At which biaxial strain in the (0001) plane does the mean nearest-neighbour distance of Sb8TeSe3 (P3m1) come to 2.936 Å, within 0.002 Å? We determine this with PBE in CP2K. Only the settings -3.6, -2.4, -1.2 and 0 % are open to calculation.

We start at 0 % and obtain 2.948 Å.

The current result is too high. It is known that stretching a crystal usually moves its atoms apart. The search accordingly steps to −1.2 %, where the value becomes 2.936 Å.

This lies within the tolerance of the target, so the search ends.